# Finding the pressure that gives La (hcp) the wanted lattice parameter a

This memo tracks a search on La (hcp). The pressure is varied until the lattice parameter a is 3.7674 Å within 0.0200 Å. All runs use r2SCAN+SOC in the unnamed plane-wave code. Runs are possible at 0, 2, 4 and 8 GPa only.

At 0 GPa, the first calculation gives 3.8298 Å.

The last result was too high. The next step follows because pressure usually shortens the lattice parameters. It is 2 GPa, which gives 3.7248 Å. No setting meets the tolerance. The target 3.7674 Å lies between the results for 0 GPa and 2 GPa, two neighbouring settings. Neither is close enough. The nearest is 2 GPa, with 3.7248 Å. A straight line between the two results reaches the target at about 1.2 GPa.